Which of these 11 crystals of space group P-3m1 that contain carbon comes to a bulk modulus of 250.52 GPa within 5.00 GPa? Candidates are taken one at a time, with SevenNet-0 calculations in SevenNet 0.13.0. The table below gives the volume per atom of every candidate, taken from earlier calculations.

| candidate | volume per atom (Å³) |
|---|---|
| TiTaNbC3 | 11.0 |
| Nb8CN7 | 11.0 |
| Zr6C5N | 13.0 |
| Ti4V2CN | 13.3 |
| Na2PtC2 | 18.8 |
| TiNb2C3 | 11.0 |
| Hf2TiC3 | 11.8 |
| Ti2VCN2 | 9.6 |
| Hf6C5N | 12.4 |
| Ti6C5N | 10.1 |
| Ti4W2CN | 13.3 |

For crystals of space group P-3m1 that contain carbon, earlier data show a lower bulk modulus mostly accompanying a larger volume per atom. That trend informs which candidate comes next.

We begin with TiNb2C3. Its bulk modulus is calculated as 281.35 GPa. Since that is too high, Hf2TiC3 is run next for its larger volume per atom (11.8 Å³). It gives 247.28 GPa. This crystal meets the target of 250.52 GPa, so no further candidates need checking.